## Searching crystals that contain silicon for a target maximum zone-centre phonon frequency without LO shift

The task is to find, among 11 crystals that contain silicon, one with a maximum zone-centre phonon frequency without LO shift of 873.3 cm⁻¹ (within 10.0 cm⁻¹). Candidates are calculated one by one using SevenNet-l3i5+D3(BJ) in SevenNet 0.13.0. Earlier calculations give the mean nearest-neighbour distance for each candidate:

```
candidate  structure  mean nearest-neighbour distance (Å)
Si4SnC5          R3m                                 1.90
Zn4SiSnO8        I-4                                 1.85
TiSiO4            P2                                 1.68
HfSiSn2O8       Cmm2                                 1.92
TiSiO4          Cmmm                                 1.83
TiSiO4         P-6m2                                 1.67
SiGeO4          Cmmm                                 1.81
SnSiO4            P2                                 1.73
BaZrSi2O7       Imma                                 1.91
SiBr3           C2/m                                 2.22
Sr2SiCO6         R32                                 1.65
```

The choice is guided by earlier results for crystals that contain silicon. There, crystals with a larger mean nearest-neighbour distance mostly had a lower maximum zone-centre phonon frequency without LO shift.

1. The first candidate is SnSiO4. Its maximum zone-centre phonon frequency without LO shift comes out at 1027.9 cm⁻¹.
2. That is above the target. A crystal with a larger mean nearest-neighbour distance should help, so Zn4SiSnO8 (1.85 Å) is next, giving 836.3 cm⁻¹.
3. Drawing a straight line through the last two results, the target should lie near a mean nearest-neighbour distance of 1.83 Å. The closest remaining candidate is TiSiO4 (Cmmm) (1.83 Å), which gave 816.1 cm⁻¹.
4. With TiSiO4 (Cmmm) the result moved further from the target, so the mean nearest-neighbour distance is only a rough guide. We continue. Since the result is too low, we turn to SiGeO4, which has a smaller mean nearest-neighbour distance (1.81 Å). It gives 873.1 cm⁻¹.

That matches 873.3 cm⁻¹ within the tolerance, so this is our crystal.